Calculations with PET-OMat-S in UPET are used to establish the biaxial strain in the (001) plane that gives V4Pd5Pt3 (C2) a volume per atom of 14.757 Å³, to within 0.030 Å³. Calculations are available only at the settings 0, +1.5, +3 and +4.5 %.

At 0 %, a value of 14.544 Å³ is obtained.

Because stretching a crystal usually gives it more volume, a value that is too low indicates on which side the search should continue. Accordingly, +3 % is tried next, and 14.958 Å³ is obtained.

On a straight line through the last two results the target lies near +1.5 %. This is approximated by +1.5 %, which gives 14.749 Å³.

Agreement with the target within the tolerance is reached, and the search is closed, three runs having been made.